The volume per atom of CoNi4Si10 (I4/m) is to be brought to 12.759 Å³, within 0.020 Å³, by choice of the biaxial strain in the (001) plane. Runs at several settings are calculated with r2SCAN in VASP. No settings other than -2, -1, 0, +1 and +2 % are accessible for the runs.

The first run is made at +1 %, and 12.870 Å³ is obtained.

Because stretching a crystal usually gives it more volume, a value that is too high indicates on which side the next setting should lie. The setting 0 % was taken and yielded 12.763 Å³.

The result lies close enough to the target, and no further runs are needed. In total, two runs were made.